### Matching a wanted mean nearest-neighbour distance among crystals of space group Pnma

Among 12 crystals of space group Pnma, we look for one with a mean nearest-neighbour distance of 2.388 Å, within 0.040 Å. The mean nearest-neighbour distance is calculated with SevenNet-0 in SevenNet for one candidate after another.

The table below lists the mean atomic mass of each candidate, which is already known.

| candidate | mean atomic mass (u) |
|---|---|
| TiSi | 38 |
| HfSi | 103 |
| Co2Si | 49 |
| SrCO3 | 30 |
| Cs2PO3F | 52 |
| LiZnPO4 | 24 |
| Fe3C | 45 |
| NbMnP | 60 |
| ZrSi | 60 |
| Sr3SiO | 61 |
| TiAl | 37 |
| CaZrO3 | 36 |

A useful guide comes from earlier results for crystals of space group Pnma. Those with a higher mean atomic mass mostly have a larger mean nearest-neighbour distance, so we pick candidates with this in mind.

The first candidate is CaZrO3, and its mean nearest-neighbour distance comes out as 2.167 Å. This is too low, so we turn to a crystal with a higher mean atomic mass: Co2Si, whose mean atomic mass is 49 u. It gives 2.312 Å. The result is below the target. We therefore try NbMnP, with a higher mean atomic mass of 60 u, and obtain 2.400 Å. This is the crystal we were looking for, and the search ends here after three runs.